For NbReMo2S8 (single layer), the biaxial strain in its plane giving a minimum direct gap of 1.46 eV, within 0.02 eV, is located through GLLB-SC calculations in GPAW. Crystal structures were relaxed beforehand with PBEsol. Runs are possible only at 0, +1, +2 and +3 %.

The first run, at +3 %, gives 1.32 eV.

The opening run at the end of the available range fell short of the target. With one side excluded, +1 % is tried next. It gives 1.63 eV.

From a straight line through the last two points, the target lies near +2.1 %. At +2 %, the nearest setting, the result is 1.46 eV.

With this result inside the tolerance, the search ends. It took three runs.